## Crystals that contain sulfur: picking a crystal with the desired maximum zone-centre phonon frequency without LO shift

There are 12 crystals that contain sulfur to choose from, and the goal is a maximum zone-centre phonon frequency without LO shift of 293.62 cm⁻¹ within 10.00 cm⁻¹. Candidates are calculated in turn with MACE-MPA-0 in MACE 0.3.16.

The bulk modulus of each candidate is already known from earlier calculations:

```
candidate	bulk modulus (GPa)
In2S3 (R-3c)	77.17
Cu3Se2S (Cmcm)	67.51
Zn6TeSe3S2 (P3m1)	56.39
Mn4Te2SeS (R3m)	36.56
Ga3CuP2S2 (P-4m2)	73.38
Sr2TiIrS6 (I4/m)	79.56
VCuSO2 (P4/mmm)	112.25
PbS (rock salt)	49.98
MgHg5Se3S3 (Pm)	43.67
Au8SO3 (P-42m)	75.47
MgZn4S5 (I-4m2)	67.78
CaRhSO2 (P4/mmm)	83.56
```

Earlier results for crystals that contain sulfur show that those with a higher bulk modulus mostly have a higher maximum zone-centre phonon frequency without LO shift. That guides the choice of the next candidate.

1. The first candidate is In2S3, with a maximum zone-centre phonon frequency without LO shift of 311.14 cm⁻¹.
2. Too high. The next candidate is Au8SO3, whose bulk modulus is lower at 75.47 GPa, and it gives 443.55 cm⁻¹.
3. Against the rule of thumb, Au8SO3 took the value further from the target. Clearly the bulk modulus does not decide everything, and the search continues. To bring the value down, the next candidate has a lower bulk modulus: Zn6TeSe3S2 (56.39 GPa). The result is 296.09 cm⁻¹.

That matches the target within the tolerance, so the search stops with this crystal.